Using PBEsol in GPAW, we calculate the mean nearest-neighbour distance of 15 crystals of four elements one at a time until we find one that reaches 2.16 Å within 0.05 Å.

As a guide, the following table gives the known mean atomic mass of each candidate.

| candidate | structure | mean atomic mass (u) |
|---|---|---|
| CaTiSb2S6 | R3 | 52.38 |
| TaNbAsP | Pmm2 | 94.94 |
| NiPd2PtSi4 | Pm | 72.37 |
| TiTaCN | Pmm2 | 63.71 |
| ZrTaInC | P-6m2 | 99.75 |
| TiSi2SnO8 | C2 | 29.23 |
| La2AgPtGe2 | P-6m2 | 121.00 |
| Zr2HfCN2 | P3m1 | 66.83 |
| Cs2AuBiI6 | P4/mmm | 143.32 |
| SnPb4Se4S | C2/m | 129.55 |
| Mn2FeP6C6 | P-31m | 28.24 |
| BiAsPI | P3m1 | 110.44 |
| LaAl2InO6 | R32 | 40.37 |
| NbVSn2O8 | Immm | 42.44 |
| CaTa2SnO7 | Imma | 57.52 |

Earlier results for crystals of four elements show that those with a higher mean atomic mass mostly have a larger mean nearest-neighbour distance, and this guides our choice among the candidates.

The search opens with NbVSn2O8, whose calculated mean nearest-neighbour distance is 1.99 Å.

To raise the result, a candidate with a higher mean atomic mass is selected: CaTa2SnO7 (57.52 u), giving 2.06 Å.

If we draw a straight line through the last two results, the target falls at a mean atomic mass of roughly 79.06 u. The closest remaining candidate is NiPd2PtSi4, at 72.37 u, which yields 2.38 Å.

The straight line through the two most recent results reaches the target at a mean atomic mass of about 62.16 u. Choosing the nearest remaining crystal, TiTaCN with 63.71 u, we find 2.19 Å.

That falls within the tolerance, so the search ends here with this crystal after four runs.